Films with (11-20) faces that contain bromine: selection of a candidate by ionisation energy

Calculations with PBEsol, performed in the unnamed code for one candidate at a time, are used to find which of 11 films with (11-20) faces that contain bromine has an ionisation energy of 5.8 eV to within 0.1 eV. The candidates and their band gap, as known from earlier calculations, are given in the table below.

| candidate | crystal structure | film | band gap (eV) |
|---|---|---|---|
| RbPb2AsBr2(11-20) | P-6m2 | 6.4 Å | 0.501 |
| Cs2TiBr3Cl3(11-20) | R3m | 3.7 Å | 2.000 |
| Ca2BrCl3(11-20) | P-6m2 | 11.8 Å | 4.167 |
| LiCuBrCl(11-20) | P3m1 | 3.9 Å | 2.523 |
| Na3I2Br(11-20) | P-6m2 | 8.6 Å | 3.612 |
| Cd2H2BrClO2(11-20) | P3m1 | 7.4 Å | 2.810 |
| K2SBr2O5(11-20) | – | 12 Å, S at the surface | 3.131 |
| Mg2BrCl3(11-20) | P-6m2 | 4.3 Å | 3.657 |
| KBrO3(11-20) | R3m | 5.9 Å | 4.515 |
| GaAgBrN(11-20) | R3m | 10.0 Å | 0.699 |
| CsVBr3(11-20) | P6_3/mmc | 7.5 Å | 0.311 |

Among films with (11-20) faces that contain bromine, a larger band gap has in earlier results mostly gone with a higher ionisation energy, and the selection is guided accordingly.

1. Mg2BrCl3(11-20) is calculated first. Its ionisation energy is 7.0 eV.
2. As the result exceeds the target, the next candidate should have a smaller band gap. Cs2TiBr3Cl3(11-20), at 2.000 eV, is chosen and yields 6.5 eV.
3. Since the result is too high, the search moves to a smaller band gap. The candidate GaAgBrN(11-20), whose band gap is 0.699 eV, gives 6.2 eV.
4. This is too high, so a crystal with a smaller band gap is taken next. The choice is CsVBr3(11-20), with a band gap of 0.311 eV, and it gives 3.0 eV.
5. The last two results, joined by a straight line, point to a band gap of about 0.650 eV. Calculation for the nearest remaining candidate, RbPb2AsBr2(11-20) with 0.501 eV, returns 4.4 eV.

The screening stops here without a result. Taken together, the computed values and the selection rule indicate a band gap between 0.501 eV and 0.699 eV for the wanted crystal, and none of the candidates still untried lies in that range. The value closest to the target of 5.8 eV was 6.2 eV, obtained for GaAgBrN(11-20).